The task is to identify which of 11 crystals that contain lithium reaches a formation energy of −2.781 eV/atom within 0.100 eV/atom. Calculations with LDA in VASP treat one candidate at a time.

For each candidate, the volume per atom is known from earlier calculations and is given below.

```
candidate    structure  volume per atom (Å³)
LiMgAuSn         F-43m                  17.5
NaLi3S2          Fd-3m                  15.9
NaLi2Bi        Heusler                  19.6
Li2NbBiO6          R-3                  10.9
Li2NbVO6           R-3                   9.5
CsLiPb2Cl6      P4/mmm                  33.5
LiZn         CsCl type                  13.2
Li2TaNbO6           C2                  11.4
SrLi2TaNbO7       I4mm                  11.5
LiAsI4            C2/m                  30.8
LiLaNb2O7        I-4m2                  12.8
```

Earlier results for crystals that contain lithium show that those with a larger volume per atom mostly have a higher formation energy. This guides the choice of candidates.

The search starts with LiZn, whose formation energy comes out as −0.151 eV/atom. To bring the value down, the next candidate is Li2NbVO6, with a smaller volume per atom of 9.5 Å³. Its result is −2.752 eV/atom. With this result the search for a crystal matching −2.781 eV/atom is complete.